Which of 15 crystals of space group I4/mmm has an elastic constant C13 of 144.73 GPa, to within 9.00 GPa? The elastic constant C13 is calculated for one candidate at a time, with r2SCAN in the unnamed code. From previous calculations we already know the formation energy of each candidate. These values are collected in the following table.

| candidate | formation energy (eV/atom) |
|---|---|
| HfTi2CN2 | -1.6112 |
| V7Co | -0.0738 |
| ZrV2C3 | -0.5520 |
| La3TeS2 | -2.1572 |
| PtRhIr2 | 0.0490 |
| Na4MgTe2Cl2 | -1.3945 |
| Ru8W | 0.1005 |
| Nb2W3 | -0.0436 |
| NbAl3 | -0.4861 |
| MoSi2 | -0.4717 |
| CuRuW2 | 0.2581 |
| Sc3In2N5 | -1.2427 |
| TaAl3 | -0.3711 |
| LiAgO | -1.1228 |
| Na4LiBr5 | -1.8714 |

To guide the choice, we rely on earlier results for crystals of space group I4/mmm: where the formation energy is higher, the elastic constant C13 is mostly higher as well. Our first candidate, PtRhIr2, gives 242.06 GPa. To bring the value down, we pick a crystal with a lower formation energy: ZrV2C3, at -0.5520 eV/atom. This gives 120.48 GPa. A straight line through the last two results puts the target at a formation energy of about -0.4321 eV/atom. Of the remaining candidates, MoSi2 comes nearest (-0.4717 eV/atom), and it gives 92.94 GPa. Contrary to the rule of thumb, MoSi2 takes us further from the target. Clearly the formation energy does not decide everything, but we carry on. To bring the value up, we pick a crystal with a higher formation energy: Nb2W3, at -0.0436 eV/atom. This gives 166.23 GPa. A linear estimate from the last two results suggests a formation energy of about -0.1692 eV/atom. Among those left, V7Co is nearest, with -0.0738 eV/atom. Its result is 147.16 GPa. This crystal meets the requirement, so no further candidates need to be checked.